Which of 12 crystals of space group R-3m that contain arsenic has a volume per atom of 21.2 Å³, within 0.5 Å³? We answer this by calculating the volume per atom of one candidate after another with PBE in VASP.

The mean atomic mass, known beforehand for all candidates, is given in the table below.

```
candidate  mean atomic mass (u)
B3As2                     36.45
InAs2                     88.22
Cr3As2                    61.17
As2F3                     41.37
AlAs2                     58.94
Sn3As                    107.76
SnAs2                     89.52
Ga2AsN                    57.09
Ge2As                     73.39
GaAs2                     73.19
Sb2As3                    93.66
Y2As                      84.24
```

Earlier results for crystals of space group R-3m that contain arsenic show that those with a higher mean atomic mass mostly have a larger volume per atom. This guides the choice of candidates.

The calculation begins with Y2As and yields 29.1 Å³. Being above the target, the result calls for a lower mean atomic mass. The next candidate, Ga2AsN at 57.09 u, gives 14.7 Å³. Linear estimation from the last two results points to a mean atomic mass of about 69.35 u. We take GaAs2, whose mean atomic mass of 73.19 u is the closest available, and obtain 20.9 Å³. This crystal meets the target, and no further candidates are examined.